The question was at which biaxial strain in the (010) plane the strain normal to the plane of Mg2Zn3O5 (Imm2) reaches -0.91 %, within 0.09 %. I answered it with MACE-MPA-0+D3(BJ) calculations in MACE 0.3.16. Keep in mind that the calculations can only be done at -1, -0.5, +0.5 and +1 %.

The run at -1 % came first, with 0.92 %.

With the current value too high, and given that a crystal that is stretched in a plane usually gets thinner across it, the sensible next step was +0.5 %. It produced -0.44 %.

The last two runs, joined by a straight line, point to roughly +1.02 %. I used +1 %, the closest available, and it gave -0.87 %.

With that, the target of -0.91 % is met within the tolerance, and the search is done.